At what strain along [001] under uniaxial stress does the volume per atom of Mg4Zn3O7 (Cm) reach 9.448 Å³ within 0.020 Å³? Runs with PBEsol in VASP settle this. Calculations are available only at -3, -1.5, 0, +1.5 and +3 %, so the answer must be chosen from these settings.

The search begins at 0 % with a value of 9.515 Å³. The value so far is too high. Since stretching a crystal usually gives it more volume, the next run uses -3 %, which gives 9.364 Å³. A straight line through the last two runs reaches the target near -1.3 %. The nearest available setting, -1.5 %, gives 9.438 Å³. The target of 9.448 Å³ is thereby reached within the tolerance, after three runs in total.

For reference, the runs described above are listed below in the order of execution.

```
strain (%),volume per atom (Å³)
0,9.515
-3,9.364
-1.5,9.438
```